Search over biaxial strain in the (010) plane for a set density of ZrHf3O8 (Amm2)

The question is which biaxial strain in the (010) plane brings the density of ZrHf3O8 (Amm2) to 9.738 g/cm³, within 0.020 g/cm³. Calculations with PET-OMAD-S in UPET 0.3.1 answer it. Runs are possible only at -1.5, -0.75, 0, +0.75 and +1.5 %.

Starting at 0 % yields 9.563 g/cm³. The value so far is too low. It is known that stretching a crystal usually lowers its density. This points to −0.75 %. The run there gave 9.653 g/cm³. The linear estimate from the last two runs is about −1.46 %. The closest setting on offer is −1.5 %. The result is 9.745 g/cm³. The value falls inside the tolerance. The search took three runs in all.

Run log, in order of execution:

| strain (%) | density (g/cm³) |
|---|---|
| 0 | 9.563 |
| −0.75 | 9.653 |
| −1.5 | 9.745 |